Mean nearest-neighbour distance across crystals that contain titanium: finding a crystal with a set value

Using VASP 6.6.1 and PBE, the mean nearest-neighbour distance of 11 crystals that contain titanium is calculated candidate by candidate until one reaches 2.54 Å within 0.03 Å. We start from the mean atomic mass, which is known for all candidates:

\begin{tabular}{lr}
\hline
candidate & mean atomic mass (u) \\
\hline
TiSnPb2O6 (I4/m) & 67.7 \\
HfTiN2 (Pmmn) & 63.6 \\
TiZn2 (P6\_3/mmc) & 59.5 \\
TiFeCoPt (P4mm) & 89.4 \\
TiGe2 (I4/mmm) & 64.4 \\
HfTiSi2 (Pmc2\_1) & 70.6 \\
HfTi3O8 (Imm2) & 37.5 \\
BaCaTiSnO6 (I-4) & 44.0 \\
Ti2Ta4WC7 (Cm) & 77.7 \\
BaMgTi2O6 (Pmm2) & 35.3 \\
TiSiO4 (P321) & 23.3 \\
\hline
\end{tabular}

For crystals that contain titanium, a higher mean atomic mass mostly goes with a larger mean nearest-neighbour distance, as earlier results show. We use this to choose.

The first candidate is TiSiO4, whose mean nearest-neighbour distance comes out as 1.70 Å. To bring the value up, the next candidate has a higher mean atomic mass: Ti2Ta4WC7 (77.7 u). It returns 2.18 Å. Too low, then. Next is TiFeCoPt, whose mean atomic mass of 89.4 u is higher, and it yields 2.52 Å. That result matches the target of 2.54 Å, and the search stops after three runs.